### Finding a crystal with a set volume per atom among crystals of space group P4/mmm

Which of these 11 crystals of space group P4/mmm has a volume per atom of 15.88 Å³, to within 0.60 Å³? We work through them one at a time with PBE in VASP. The table below lists the mean atomic mass of each candidate, which is already known.

| candidate | mean atomic mass (u) |
|---|---|
| Nb3C5 | 42 |
| ZnSeS | 59 |
| KCdRu | 84 |
| Mg2CdS3 | 43 |
| Dy3Be2Se | 97 |
| KNbI2 | 96 |
| Ge5Sn | 80 |
| PdRu2B4 | 50 |
| AgPtBr5 | 100 |
| Al4NiPd3 | 61 |
| GdAu2H | 138 |

Earlier results for crystals of space group P4/mmm show that those with a higher mean atomic mass mostly have a larger volume per atom. We use this to guide the choice among the candidates.

Our first calculation is for KCdRu: 30.13 Å³. The result is above the target. We move to a lower mean atomic mass and pick Nb3C5 (42 u), which gives 11.38 Å³. The linear estimate says a mean atomic mass of about 52 u. We pick PdRu2B4, whose mean atomic mass of 50 u is the closest available, and obtain 15.94 Å³. This is within the tolerance, so the search ends with this crystal after three runs.